This part looks for a crystal among 16 crystals that contain magnesium whose minimum direct gap is 1.96 eV, with a tolerance of 0.10 eV. Candidates are calculated one after the other with AM05, using SIESTA.

The table below lists the volume per atom of each candidate, taken from earlier calculations.

\begin{tabular}{lr}
\hline
candidate & volume per atom (Å³) \\
\hline
MgSe (zinc blende) & 27.01 \\
MgF2 (rutile) & 11.39 \\
BaMg2Sb2 (P-3m1) & 31.99 \\
Mg3Cd4Se5S2 (R3m) & 26.93 \\
Mg3ZnO4 (R3m) & 9.69 \\
MgPbTeSe (R3m) & 27.71 \\
MgZnO2 (P4/mmm) & 9.62 \\
MgTiBi2O6 (R3) & 12.60 \\
Mg3AsP (Cmme) & 23.05 \\
KMgP (P4/nmm) & 24.99 \\
MgZnO2 (P-4m2) & 12.00 \\
MgIn2Te4 (I-4) & 35.20 \\
Mg2SiSnO6 (Cm) & 11.92 \\
Mg2ZrGeO6 (R3) & 10.75 \\
MgZnO2 (Cm) & 12.04 \\
Mg2ZrSnO6 (P4/mmm) & 13.27 \\
\hline
\end{tabular}

Among crystals that contain magnesium, the minimum direct gap has mostly been found to decrease as the volume per atom becomes larger in earlier results, so this helped decide which candidate to try next. For the first candidate, Mg2SiSnO6, the calculated minimum direct gap is 2.13 eV. Since the result is above the target, a crystal with a larger volume per atom is chosen next. This is Mg2ZrSnO6, whose volume per atom is 13.27 Å³, and it gives 0.97 eV. The result lies below the target, so MgZnO2 (P-4m2) is tried next, as its volume per atom is smaller (12.00 Å³). It gives 1.99 eV. This result is close enough to the target of 1.96 eV, so the search ends with this crystal after three runs.